Tuning the density of GaInN2 (P3m1) by biaxial strain in the (10-10) plane

For GaInN2 (P3m1), the biaxial strain in the (10-10) plane is sought that gives a density of 6.393 g/cm³, with a tolerance of 0.006 g/cm³. All runs use PBEsol in GPAW 26.7.0. Calculations can be carried out at the following settings only: 0, +0.5, +1 and +1.5 %.

An initial run at 0 % returns 6.503 g/cm³.

At this stage the result is too high, and stretching a crystal usually lowers its density. Setting +0.5 % is therefore run next. It gives 6.465 g/cm³.

Estimate (straight line through the last two runs): about +1.45 %. Next run at +1.5 %, nearest available. Result: 6.390 g/cm³.

This is within the tolerance, and the search ends.

The runs described above are listed below in the order in which they were carried out.

```json
[
  {"strain (%)": 0, "density (g/cm³)": 6.503},
  {"strain (%)": 0.5, "density (g/cm³)": 6.465},
  {"strain (%)": 1.5, "density (g/cm³)": 6.390}
]
```